Finding the pressure that gives AlBN2 (Amm2) a chosen lattice parameter a

Our question is at what pressure the lattice parameter a of AlBN2 (Amm2) reaches 6.2052 Å, allowing a tolerance of 0.0300 Å. To answer it, we run calculations with PBE+D3(BJ) in Quantum ESPRESSO. Only 0, 2, 4 and 6 GPa are available as settings for the runs, and any answer must be chosen from among them.

At 4 GPa, the starting point of the search, the result is 5.7744 Å. With a value that is too low, we can use what physics tells us to pick the next setting. In this case pressure usually shortens the lattice parameters, which points toward 2 GPa, and that setting gives 5.9549 Å. If we draw a straight line through the two most recent results, it meets the target near −0.8 GPa. We therefore run at 0 GPa, the closest available setting, and get 6.2148 Å. The result lies within the tolerance, which means the search is finished. Reaching 6.2052 Å took three runs.